To find the biaxial strain in the (001) plane at which Mg3ZnO4 (Pm-3m) attains a density of 4.38 g/cm³, within 0.01 g/cm³, we performed a series of rigid-ion Morse calculations with LAMMPS 22 Jul 2025. Since runs are possible only at -1.6, -0.8, 0, +0.8 and +1.6 %, the answer is restricted to these values.

Starting at −0.8 %, we obtain 4.51 g/cm³. It is known that stretching a crystal usually lowers its density. As the current result was too high, this pointed to 0 % as the next setting, and the run there gave 4.46 g/cm³.

The straight line defined by the last two results crosses the target at approximately +1.28 %, so the next run was made at +1.6 %, the nearest available setting. It yields 4.37 g/cm³. This is close enough to the target of 4.38 g/cm³ to fall within the tolerance, which ended the search.